Target: an electron affinity of 1.580 eV, within 0.200 eV, among 13 films with (001) faces. Each candidate is calculated with PBE in VASP 6.6.1, one after the other. The table below collects the band gap of all candidates, as obtained in earlier calculations.

```
candidate      crystal structure                   film  band gap (eV)
AgCl(001)              rock salt                  8.4 Å           1.16
KF(001)                rock salt                 13.6 Å           5.16
CeO2(001)               I4_1/amd                  5.9 Å           1.31
SrLiSbS3(001)             P2_1/c                 12.1 Å           1.82
K3BrCl2(001)                Immm                 13.8 Å           4.18
ZrSiO4(001)               I4_1/a                 10.6 Å           3.96
KI(001)                rock salt                 14.4 Å           3.90
CdSnO3(001)                 Pnma                 11.1 Å           0.61
GeSnO4(001)                 P2/c                  5.1 Å           2.65
SnTe(001)              rock salt                 19.2 Å           0.45
KSClO3(001)                    –  7 Å, S at the surface           2.15
ZrO2(001)                 P2_1/c                 10.6 Å           3.90
LaLuO3(001)                 Pnma                  8.7 Å           3.19
```

The choice of candidate follows a trend from earlier results for films with (001) faces: where the band gap is larger, the electron affinity is mostly smaller.

The search starts with CeO2(001), which gives 3.495 eV. The result is too high, so the next candidate has a larger band gap: LaLuO3(001), with 3.19 eV. It gives 2.008 eV. Since the value is above the target, a crystal with a larger band gap is chosen next. This is KI(001), at 3.90 eV, and it gives 1.831 eV. The last two results define a straight line that meets the target at a band gap of about 4.91 eV. The nearest remaining candidate, KF(001) at 5.16 eV, yields 0.806 eV. A straight line through the last two results puts the target at a band gap of about 4.21 eV. Of the remaining candidates, K3BrCl2(001) comes nearest, at 4.18 eV, and gives 1.454 eV. With this value inside the tolerance, the crystal is the one sought, and the workflow finishes after five runs.